## Searching among crystals of three elements for a given band gap

The goal is a crystal with a band gap of 3.02 eV, within 0.10 eV, from among 12 crystals of three elements. Each candidate is computed separately using revPBE in GPAW 26.7.0. Prior to the calculations, each structure was relaxed using r2SCAN. Listed below is the mean atomic mass, already available, for each candidate.

```
candidate  structure  mean atomic mass (u)
LiBiI4          Imma                120.59
Al4InSb5          Cm                 83.15
LaGa2Pd2      I4/mmm                 98.24
ZnCdSe2        P-4m2                 83.93
NbW2Mo3         Cmm2                124.74
AlCuO2          R-3m                 30.63
BaTiTe3     P6_3/mmc                113.60
HfTi3O8         C2/m                 37.51
ScGa3O6           R3                 35.01
CdCO3           R-3c                 34.48
HfTa2C3        P-3m1                 96.07
Zr3HfC4         C2/m                 62.53
```

Previous results for crystals of three elements relate the two properties. Those with a higher mean atomic mass mostly have a smaller band gap, and this directs the choice.

The search starts with HfTa2C3, which gives 0.00 eV. The result falls short of the target. The next candidate should have a lower mean atomic mass, and CdCO3, at 34.48 u, is chosen. It yields 2.96 eV. The result matches the target of 3.02 eV within the tolerance. This crystal is the one looked for.